**Search among crystals of four elements for a specified minimum direct gap**

This search concerns 11 crystals of four elements, of which one with a minimum direct gap within 0.200 eV of 1.519 eV is to be found. Each candidate is evaluated separately in GPAW with HSE06@PBE. Prior to these calculations, the structures had been relaxed using PBE. The mean atomic mass is known for all candidates, as shown in the table.

| candidate | structure | mean atomic mass (u) |
|---|---|---|
| RbKCd2F6 | Fm-3m | 46.34 |
| CsCdIF2 | Pmmm | 82.04 |
| BaLiGaF6 | P-31c | 36.44 |
| Cd2SiSnN4 | Pc | 53.46 |
| Sr2Zr2Se5O | Amm2 | 76.85 |
| ZnCdSn2O4 | Pm | 59.90 |
| Ca2NbAlO6 | P4/mmm | 29.60 |
| Mg2ZnCdO4 | P4/mmm | 36.30 |
| LaLuAl2O6 | I-42m | 46.38 |
| SrHf2SnO6 | Amm2 | 65.93 |
| MgGe2PbN4 | Cm | 54.10 |

For crystals of four elements, earlier results indicate that the minimum direct gap is mostly smaller where the mean atomic mass is higher. The candidates are chosen on this basis.

1. The search begins with Sr2Zr2Se5O, giving 1.206 eV.
2. As the last result is too low, ZnCdSn2O4, with a lower mean atomic mass (59.90 u), was calculated next and gave 1.609 eV.

This crystal reproduces 1.519 eV within the tolerance and is therefore the one that was looked for.